Goal for NiPtSi2 (Pmc2_1): find the pressure that gives a mean nearest-neighbour distance of 2.313 Å, to within 0.002 Å. Runs are done in SIESTA 5.4.2 at the PBE level. Calculations are limited to 0, 5, 10 and 15 GPa.

Beginning with 0 GPa, the value comes out at 2.346 Å. Pressure usually brings the atoms closer together. With the value too high, that points to 5 GPa as the next setting. Result: 2.328 Å. A straight line through the last two runs reaches the target at about 9.2 GPa. The nearest available setting is 10 GPa, which gives 2.312 Å. This meets the target of 2.313 Å. Search ends.